The question is at which strain along [100] under uniaxial stress the volume per atom of Al2GaInN4 (I-4) equals 11.41 Å³, to within 0.01 Å³. It is answered by LDA calculations carried out in the unnamed code. Runs are available only at the following settings: -2.4, -1.2, 0, +1.2 and +2.4 %.

At +1.2 %, the calculated value is 11.52 Å³. As stretching a crystal usually gives it more volume, a value that is too high indicates on which side to continue. The next run uses 0 % and yields 11.49 Å³. Assuming a linear dependence between the last two runs gives −3.2 %. The closest setting available, −2.4 %, yields 11.41 Å³. This meets the target within the tolerance, which concludes the search.